Among 13 crystals of four elements, one with a density of 5.405 g/cm³ is wanted. Results within 0.100 g/cm³ count as a match. The density comes from MACE-MPA-0+D3(BJ) calculations in MACE, done for one candidate after another.

The following table gives the mean atomic mass of each candidate, which is already known.

| candidate | structure | mean atomic mass (u) |
|---|---|---|
| Zn2Be3Cd2S7 | R3m | 43 |
| ZnHg2Te2S | P3m1 | 126 |
| SrSc2B2O7 | R32 | 26 |
| LaTa2AgO7 | P4/mmm | 66 |
| MgZnCdO3 | Cm | 42 |
| Na4IrRuO6 | C2 | 40 |
| BaCaCu4O4 | I-4m2 | 50 |
| ScAl2InN4 | P4mm | 34 |
| AlIn3Cu4O8 | C2/m | 47 |
| Ge2SnS4O2 | P1 | 47 |
| LiIn2AuSe4 | I-4 | 94 |
| Ba2ZrSnO6 | P4/mmm | 58 |
| GaIn5As5P | Pm | 87 |

Among crystals of four elements, a higher mean atomic mass mostly goes with a higher density. This is known from earlier results. It helps us choose the next candidate. The first candidate is BaCaCu4O4. Its density comes out as 5.539 g/cm³. This result is too high. So the next candidate should have a lower mean atomic mass. I chose AlIn3Cu4O8, with a mean atomic mass of 47 u. It gives 6.008 g/cm³. The result for AlIn3Cu4O8 moved away from the target, against the rule of thumb. So the mean atomic mass is not all that counts. The search continues. Since the value is too high, the search moves to a lower mean atomic mass. The next candidate is ScAl2InN4, with 34 u. It gives 5.395 g/cm³. The result lies within the tolerance. This crystal is the answer, found after three runs.